The aim is the share of Ba replaced by Sr at which BaSnO3 (cubic perovskite) has a band gap of 1.07 eV, to within 0.03 eV. Calculations use r2SCAN in VASP. Geometries come from a prior relaxation with PBE. The choice is limited to 0, 33.3, 66.7 and 100 %, since calculations are possible at these settings and at no others.

The search begins at 66.7 %, with a result of 1.49 eV. That lies above the target. To find the direction, a second run is made at 33.3 %, and it gives 1.28 eV. Still short of the target in the right direction, the search continues at 0 %. It gives 1.07 eV. Since the result is within the tolerance, the search ends.